**Matching a chosen band gap among crystals of space group P-4m2: a worked exercise**

Our target is a band gap of 0.764 eV, with a tolerance of 0.100 eV. The candidates are 9 crystals of space group P-4m2. We compute their band gaps one by one with HSE06 in VASP.

Earlier calculations give the mean nearest-neighbour distance of each candidate. The table below lists these values.

| candidate | mean nearest-neighbour distance (Å) |
|---|---|
| MnBeSe2 | 2.3420 |
| MnCdTe2 | 2.7898 |
| GaBN2 | 1.7022 |
| B2SbP | 2.0663 |
| MgCdSe2 | 2.5980 |
| Mg2SeS | 2.4903 |
| Ti2PdPtGe2 | 2.5571 |
| Na4InBH8Cl2O8 | 1.3791 |
| ZnPbTe2 | 2.8091 |

For crystals of space group P-4m2, earlier results link the mean nearest-neighbour distance to the band gap. A larger mean nearest-neighbour distance mostly comes with a smaller band gap. The search follows this trend.

A first calculation for B2SbP yields a band gap of 1.205 eV. We are above the target. We therefore move to a larger mean nearest-neighbour distance. The candidate MnBeSe2 has 2.3420 Å and gives 1.987 eV. This is unexpected. The result for MnBeSe2 is further from the target, although its mean nearest-neighbour distance pointed the other way. Other factors besides the mean nearest-neighbour distance must matter. We carry on. We are above the target. We therefore move to a larger mean nearest-neighbour distance. The candidate ZnPbTe2 has 2.8091 Å and gives 0.827 eV. The tolerance is met. We have found the crystal after three runs.